Data for crystals that contain nitrogen: locating a given mean nearest-neighbour distance

The aim is to find which of 11 crystals that contain nitrogen has a mean nearest-neighbour distance of 1.975 Å, to within 0.020 Å. The mean nearest-neighbour distance is calculated with PBEsol in VASP, one candidate at a time.

The mean atomic mass of each candidate is already known and is listed below.

| candidate | mean atomic mass (u) |
|---|---|
| ScAl2GaN4 (P2/m) | 28 |
| Zr2WMo3N6 (P3m1) | 62 |
| InTlPN (R3m) | 91 |
| YScN2 (Cm) | 40 |
| WMo3N4 (Pmm2) | 66 |
| GaSbPN (P3m1) | 59 |
| Zr2HfTiN2 (Pm) | 73 |
| In3PN2 (P3m1) | 67 |
| AlB2N3 (I-4m2) | 15 |
| MnCoN (Pnma) | 43 |
| CdSiN2 (P3m1) | 42 |

Earlier results for crystals that contain nitrogen show that those with a higher mean atomic mass mostly have a larger mean nearest-neighbour distance. This trend, which holds for crystals that contain nitrogen, guides the choice of candidates.

Beginning with CdSiN2, the result is 1.833 Å. The value is too low. A crystal with a higher mean atomic mass is taken next, GaSbPN (59 u), and gives 2.015 Å. Too high, so the search moves to a lower mean atomic mass. MnCoN, at 43 u, yields 1.971 Å. Being within the tolerance, this crystal satisfies the search, and no further candidates are examined.